### Selecting from crystals of space group Cmc2_1 a crystal with a chosen formation energy

Here the search runs over 12 crystals of space group Cmc2_1. The aim is a formation energy of -1.119 eV/atom, within 0.090 eV/atom, and each candidate is calculated separately with r2SCAN+D3(BJ) in the unnamed plane-wave code.

The following table gives, for each candidate, the mean nearest-neighbour distance obtained in earlier calculations.

```
candidate  mean nearest-neighbour distance (Å)
B3Sb2P                                    2.05
AlHO2                                     1.43
Al2InN3                                   1.93
Ge2N2O                                    1.78
GaInO3                                    1.91
PNF2                                      1.55
Ag2SnSeS2                                 2.46
AsNF2                                     1.70
GaInSeS2                                  2.35
Ge2As2O                                   2.06
AlGaO3                                    1.83
Ga2InN3                                   1.98
```

The choice is guided by what earlier results show for crystals of space group Cmc2_1: a larger mean nearest-neighbour distance usually comes with a higher formation energy.

The first candidate is Ge2As2O, whose formation energy comes out as -0.399 eV/atom.

This is too high, so the next candidate should have a smaller mean nearest-neighbour distance: AlGaO3, with a mean nearest-neighbour distance of 1.83 Å. It gives -2.613 eV/atom.

A straight line through the last two results puts the target at a mean nearest-neighbour distance of about 1.99 Å. Of the remaining candidates, Ga2InN3 comes nearest, at 1.98 Å, and it gives -0.504 eV/atom.

Joining the last two results by a straight line, we expect the target at a mean nearest-neighbour distance of about 1.94 Å. Among those left, Al2InN3 (1.93 Å) is nearest and gives -1.159 eV/atom.

Its result lies within the tolerance of the target, so this is the crystal sought, found after four runs.